This section asks which of 11 crystals that contain gallium reaches a longitudinal speed of sound of 3.608 km/s, to within 0.200 km/s. Candidates are calculated one by one with PET-OMAD-S in UPET. Earlier calculations provide the mean nearest-neighbour distance of the candidates. The following table summarises them.

\begin{tabular}{lr}
\hline
candidate & mean nearest-neighbour distance (Å) \\
\hline
Al3GaIn4N8 (P3m1) & 1.975 \\
Al3GaPN3 (P3m1) & 1.963 \\
Sc3GaSi (Pm-3m) & 2.659 \\
SrGa4 (Fmmm) & 2.712 \\
GaIn4P5 (I-4m2) & 2.495 \\
YSc6GaN8 (C2) & 2.207 \\
GaCu6Sn (Pmm2) & 2.564 \\
AlGaCu2Te4 (I-4) & 2.575 \\
Ga5AsP4 (I-4m2) & 2.367 \\
Ga6As5N (P31m) & 2.241 \\
Al3Ga2As5 (R3m) & 2.455 \\
\hline
\end{tabular}

Among crystals that contain gallium, a larger mean nearest-neighbour distance mostly goes with a lower longitudinal speed of sound, as earlier results show. The search uses this to choose the next candidate.

1. The first candidate, Ga5AsP4, gives 5.495 km/s.
2. Since the result lies above the target, a crystal with a larger mean nearest-neighbour distance is taken next: Sc3GaSi, at 2.659 Å, which gives 5.868 km/s.
3. Contrary to expectation, Sc3GaSi lies further from the target. This shows that the mean nearest-neighbour distance alone does not decide the outcome. Since the result is too high, SrGa4 is chosen next for its larger mean nearest-neighbour distance of 2.712 Å. It yields 3.495 km/s.

This crystal is therefore the one that was sought.